Target mean nearest-neighbour distance of La2Sn2O7 (Fd-3m): scan over strain along [001] under uniaxial stress

The task was to find the strain along [001] under uniaxial stress at which the mean nearest-neighbour distance of La2Sn2O7 (Fd-3m) reached 2.139 Å, within 0.001 Å. This was answered with calculations using PBEsol in the unnamed code. The available settings were -3, -2, -1 and 0 %, and no runs were made at other values.

The first run, at 0 %, gave 2.147 Å. The value at that point was too high. Since stretching a crystal usually moves its atoms apart, the next run used −1 %, which gave 2.144 Å. From the last two runs, a linear estimate placed the target near −2.7 %. We used the closest available setting, −3 %, and obtained 2.139 Å. That result was close enough to 2.139 Å, so the search stopped after three runs.